For Zn3Al2Si3N8 (Pm), the share of Zn replaced by Mg is sought at which the lattice parameter b comes to 3.084 Å (within 0.001 Å). Calculations with SevenNet-l3i5 in SevenNet were used for this. Only a fixed set of settings can be used for the runs, namely 0, 33.3, 66.7 and 100 %.

Starting at 33.3 %, the result is 3.077 Å. As the result is too low and the direction is not yet clear from one point, 100 % was tried as well. This gives 3.089 Å. From a straight line through the two most recent results, the target should be met near 72 %. The run was made at 66.7 %, the nearest possible setting, giving 3.084 Å. The target of 3.084 Å is thus met within tolerance, and the search stops here.